Target: a volume per atom of 12.153 Å³ for Zr2Hf4C3N3 (Cm), within 0.040 Å³. Setting to vary: biaxial strain in the (010) plane. Each value is calculated with PBE in the unnamed code. Only -2.4, -1.2, 0, +1.2 and +2.4 % can be used as settings.

The search begins at 0 %, where the value is 12.349 Å³.

The value so far is too high. Since stretching a crystal usually gives it more volume, the next setting is -2.4 %. It gives 11.926 Å³.

The last two runs define a straight line. It meets the target at roughly -1.1 %. At -1.2 %, the nearest setting, we get 12.135 Å³.

That is close enough to 12.153 Å³. We stop here.